# A crystal with the target band gap among crystals of space group P-43m that contain oxygen

This entry records a search among 11 crystals of space group P-43m that contain oxygen for a band gap of 4.056 eV, within 0.200 eV. I run PBEsol in VASP 6.6.1 for one candidate at a time. The volume per atom of each candidate is known from earlier calculations:

```
candidate  volume per atom (Å³)
Zr3HfO8                   10.94
Cu4SO                     15.59
K4SnO4                    18.99
ZrHf3O8                   10.74
Zn4Se3O                   19.33
Y4ZnN4O                   14.44
Na7LiO4                   13.40
Hf3SiO8                   10.22
CsRb7O4                   25.67
Zn4Te3O                   23.06
Zn3CdO4                   12.84
```

Earlier results for crystals of space group P-43m that contain oxygen show that those with a larger volume per atom mostly have a smaller band gap. I use this to guide the choice.

For Hf3SiO8, the first candidate, I get 4.284 eV.

The result is too high. Next is Zr3HfO8, whose volume per atom is larger at 10.94 Å³, and it gives 4.091 eV.

So this is the one, found after two runs.